Which share of Se replaced by S brings the lattice parameter b of In2TeSe (single layer) to 21.4284 Å, give or take 0.0300 Å? The calculations below, done with r2SCAN in VASP, settle it. As for the grid, it covers 0, 33.3, 66.7 and 100 % and nothing in between, since no other settings could be run.

I began at 100 % and got 21.1887 Å. With the first run at the end of the range already too low, the search could only move one way. Running 66.7 % gave 21.3389 Å.

The last two results, joined by a straight line, hit the target at roughly 47 %. So next is 33.3 %, giving 21.5005 Å. Since 33.3 % and 66.7 % are adjacent settings and their results straddle 21.4284 Å without either landing within tolerance, there is nothing more to try. The nearest is 33.3 %, giving 21.5005 Å. Drawing a straight line between the two gives about 48 %.

If you want to check the numbers, every run is in the table below, in the order of the steps above.

```
share replaced (%)    b (Å)
100                 21.1887
66.7                21.3389
33.3                21.5005
```